The question for Sc3In2N5 (I4/mmm) is at which share of In replaced by Al its lattice parameter c reaches 22.28 Å, within 0.07 Å. We answer it with r2SCAN calculations in VASP. The setup allows runs at 0, 25, 50, 75 and 100 % only, and nothing in between.

The search begins at 100 %, with a result of 21.65 Å. The first run already used the setting at the end of the range, and its value came out too low. Only settings on one side remain, so the next run used 50 %, which gave 22.28 Å. That result falls inside the tolerance, and the search ends after two runs.